Volume per atom screening of crystals of space group Pmm2

The task is to find which of 10 crystals of space group Pmm2 has a volume per atom of 15.70 Å³, within 0.80 Å³. We calculate the volume per atom one candidate at a time with PBE in VASP.

The mean atomic mass is known beforehand for each candidate:

```
candidate      mean atomic mass (u)
Pd2SiGe                          78
Cd4Te3Se                        114
In6Bi5Sb                        155
AlIn3SbAsP2                      79
ZrTa3Ge4                        116
LiAlPb2O6                        54
Zr2HfTi4NbSi8                    54
HfNb3N4                          64
NbNi6Mo                          68
Nb3VP4                           57
```

The choice draws on earlier results for crystals of space group Pmm2: where the mean atomic mass is higher, the volume per atom is mostly larger as well. We start with In6Bi5Sb, which gives 30.87 Å³. Above target. Next comes AlIn3SbAsP2, with a lower mean atomic mass (79 u), and the result is 27.82 Å³. That is too high, so the next candidate has a lower mean atomic mass: LiAlPb2O6, at 54 u. It gives 14.05 Å³. A straight line through the last two results puts the target at a mean atomic mass of about 57 u. The closest remaining candidate is Nb3VP4, at 57 u, and it gives 15.41 Å³. This crystal fits the target of 15.70 Å³, and the search stops here.